Here is how I searched 8 crystals that contain arsenic for a density of 7.59 g/cm³, to within 0.10 g/cm³. Each candidate was calculated separately with PBEsol in GPAW. The mean atomic mass is already known for every candidate, and I list it below.

```
candidate,structure,mean atomic mass (u)
YAlAs2,P4/mmm,66.4
In3As2P,Imm2,87.5
MnPbAsP,P3m1,92.0
KZnAs,P-6m2,59.8
GaAl3As4,P-3m1,56.3
Mg2In4SbAs,Cc,88.1
Rh4SnAs,R-3m,100.9
In2SbAs,P4/mmm,106.6
```

The choice was guided by earlier results on crystals that contain arsenic: those with a higher mean atomic mass mostly also have a higher density.

For Rh4SnAs, my first calculation, I got 10.05 g/cm³. The result exceeded the target, and a candidate with a lower mean atomic mass was chosen, YAlAs2 at 66.4 u. This gave 5.07 g/cm³. A straight line through the last two results puts the target at a mean atomic mass of about 83.9 u. Of the crystals left, In3As2P comes nearest (87.5 u), and it gave 5.36 g/cm³. As the last result was too low, the search moved to a higher mean atomic mass and took MnPbAsP (92.0 u), giving 7.56 g/cm³. So this one fits, and I did not need to look further.